On the strain along [100] under uniaxial stress required for a prescribed volume per atom of In2SiGeO7 (Cm)

The aim is to identify the strain along [100] under uniaxial stress for which In2SiGeO7 (Cm) exhibits a volume per atom of 12.39 Å³ within 0.01 Å³. The calculations employ PBEsol as implemented in VASP 6.6.1. The set of settings at which runs were possible comprises -3, -2, -1 and 0 % and no others.

The first run, at 0 %, gives 12.48 Å³. The current value is too high. As stretching a crystal usually gives it more volume, the appropriate next setting is -2 %, for which the calculation returned 12.39 Å³. This falls within the tolerance, and the search is accordingly concluded.